Target: an in-plane stress of -1.7 GPa for Al3P2N (P3m1), within 0.3 GPa. The setting to vary is the biaxial strain in the (11-20) plane. All runs use PET-OMat-S in UPET. Only -1.6, -0.8, +0.8 and +1.6 % can be used. Other settings are not available for runs.

First run: at +0.8 %, the value is 1.5 GPa.

The value so far is too high. It is known that more stretching needs more tensile stress. The next setting is therefore -0.8 %. It gives -1.6 GPa.

The result meets the target of -1.7 GPa within the tolerance. The search stops after two runs.